This page tracks a search through 13 films that contain indium for a band gap of 1.86 eV within 0.07 eV, with each candidate calculated separately in SIESTA 5.4.2 at the PBE level.

Below is the mean nearest-neighbour distance of every candidate as obtained in earlier calculations.

| candidate | crystal structure | film | mean nearest-neighbour distance (Å) |
|---|---|---|---|
| In2Si2O7(110) | C2/m | 10.5 Å | 1.750 |
| ScInO3(100) | C2/m | 11.5 Å | 2.076 |
| YInN2(110) | P4/mmm | 9.5 Å | 2.354 |
| Ga2InPt2(0001) | – | 10 Å, In at the surface | 2.616 |
| InP(10-10) | wurtzite | 14.5 Å | 2.565 |
| InAlN2(11-20) | – | 7 Å, Al at the surface | 1.916 |
| In2O3(0001) | R-3c | 7.4 Å | 2.108 |
| InN(110) | zinc blende | 7.1 Å | 2.150 |
| Y2In3Pd3(111) | – | 11 Å, Pd at the surface | 2.878 |
| In3Sn(111) | – | 9 Å, Sn at the surface | 3.166 |
| Ta6Ga2InC3(10-10) | – | 8 Å, In at the surface | 2.326 |
| In3Sb2As(100) | I-4m2 | 4.6 Å | 2.758 |
| In2Cu3Sn10(110) | – | 8 Å, In at the surface | 2.720 |

For films that contain indium, earlier results suggest that the mean nearest-neighbour distance and the band gap mostly move in opposite directions, so those with a larger mean nearest-neighbour distance tend to have a smaller band gap. This guides the choice. For Ga2InPt2(0001), the first candidate, the calculation yields 0.00 eV. Below target. A candidate with a smaller mean nearest-neighbour distance is taken: In2Si2O7(110), mean nearest-neighbour distance = 1.750 Å, giving 1.90 eV. This crystal meets the tolerance, and the search closes after two runs.